For WN (WC type), the strain along [0001] under uniaxial stress is sought at which the density equals 15.734 g/cm³ to within 0.010 g/cm³. Each run uses r2SCAN in VASP. The available settings are limited to 0, +1.5, +3 and +4.5 %.

The first run, at 0 %, gives 16.024 g/cm³. The value so far is too high. Since stretching a crystal usually lowers its density, the next setting is +3 %, which gives 15.845 g/cm³.

A linear estimate from the last two runs places the target near +4.9 %. The closest setting that can be run is +4.5 %, and it gives 15.739 g/cm³. This run is within the tolerance, and the search concludes after three runs.